This entry tracks a search over thickness of a film with (110) faces for Na4H3F (P4/mmm). The target is an electron affinity of 1.38 eV within 0.01 eV, and each run uses LDA in CP2K 2026.2. Relaxation of the structures was done separately, with PBE, ahead of these runs. Available settings for the runs: 4.8, 7.2, 9.6 and 12 Å, and no others.

First run at 7.2 Å: 1.24 eV. Below target so far. To find out which way to go, the next run is at 9.6 Å and gives 1.15 eV. Wrong direction. Switching to the other side, 4.8 Å gives 1.39 eV. This meets the tolerance. Search finished.

Every run mentioned above appears in the table below, in run order.

```
thickness (Å)	electron affinity (eV)
7.2	1.24
9.6	1.15
4.8	1.39
```